Searching crystals of space group P1 for the desired formation energy

Among 8 crystals of space group P1, the one with a formation energy of −0.3988 eV/atom, within 0.0800 eV/atom, was sought by calculating one candidate after another with PBEsol in VASP. The mean atomic mass, already known for each candidate, is listed in the following table.

```
candidate      mean atomic mass (u)
Si3GeAs4SeO                    55.2
Al2Ga4AsP5                     46.9
AlGaAsN                        46.4
MgZnCd2Te3Se                   97.0
Pd3PtTe2Se2S4                  88.0
HfSiCO6                        35.0
K2Li8TaNbO10                   25.8
HfSi4GeN8                      34.0
```

For crystals of space group P1, previous results indicate that the formation energy is mostly higher when the mean atomic mass is higher, and the search made use of this. Starting with Pd3PtTe2Se2S4, the calculation yields −0.2830 eV/atom. To bring the value down, the search moves to a lower mean atomic mass and takes Si3GeAs4SeO (55.2 u), which gives −0.3138 eV/atom. Being too high, the result leads to Al2Ga4AsP5, a candidate with a lower mean atomic mass of 46.9 u. Its calculation gives −0.4297 eV/atom. The value is close enough to −0.3988 eV/atom to identify this crystal as the one sought, after three runs.